The aim is to identify which of 12 sheets that contain selenium has an ionisation energy of 5.720 eV within 0.010 eV. Candidates are calculated one after another with LDA in SIESTA. Prior to these calculations, all structures were relaxed with PBE.

The band gap of each candidate, known from earlier calculations, is listed below.

```
candidate      band gap (eV)
Ga3TeSe2                 1.5
WSeS                     1.6
MoSeS                    1.5
Al2Ga4Se3S3              2.1
Bi2Sb2SeS5               0.7
Al4Ga2Se3S3              2.0
Bi2Sb2Te5Se              0.6
Ga6Te2Se3S               1.5
Ga6Te2SeS3               1.7
Al2SeS                   1.9
Bi2Sb2Te2SeS3            0.4
Ga3TeSeS                 1.6
```

For sheets that contain selenium, it is known from earlier results that a larger band gap is mostly accompanied by a higher ionisation energy. This trend is used to select the next candidate.

The calculation of Bi2Sb2Te5Se is carried out first and gives 5.426 eV.

This result is below the target, so a crystal with a larger band gap is taken next: Ga3TeSe2, whose band gap is 1.5 eV. It gives 5.670 eV.

A linear estimate from the last two results places the target near a band gap of 1.7 eV. The closest remaining candidate is Ga6Te2SeS3, at 1.7 eV, which yields 5.765 eV.

A smaller band gap is sought in the next candidate because the last result lies above the target. This leads to WSeS, with 1.6 eV, which gives 5.716 eV.

With this result inside the tolerance, the crystal is identified as the one sought, after four runs.